Calculations with PBEsol in VASP 6.6.1 were made, one candidate at a time, to find which of 9 crystals of space group Cm had an effective hole mass of 0.70 mₑ within 0.02 mₑ. The candidates, with their minimum direct gap from earlier calculations, were as follows.

| candidate | minimum direct gap (eV) |
|---|---|
| NaGaHg2Se3S | 0.36 |
| ScIn5N6 | 0.43 |
| Y2Sc2InN5 | 1.40 |
| MgZnHgTe3 | 0.78 |
| AlGaB2N4 | 3.90 |
| Sc5AlInN7 | 1.06 |
| Al5InSb4As2 | 0.50 |
| Cd4HgS5 | 0.65 |
| Al5In3Sb4As2P2 | 0.45 |

Previous results for crystals of space group Cm indicated that the effective hole mass mostly rose with the minimum direct gap, those with a larger minimum direct gap having a larger effective hole mass. The search followed this.

First, Al5In3Sb4As2P2 was calculated: 0.18 mₑ.

The value was below the target. A larger minimum direct gap was needed, and AlGaB2N4, at 3.90 eV, gave 0.69 mₑ.

AlGaB2N4 met the target of 0.70 mₑ with 0.69 mₑ, after two runs.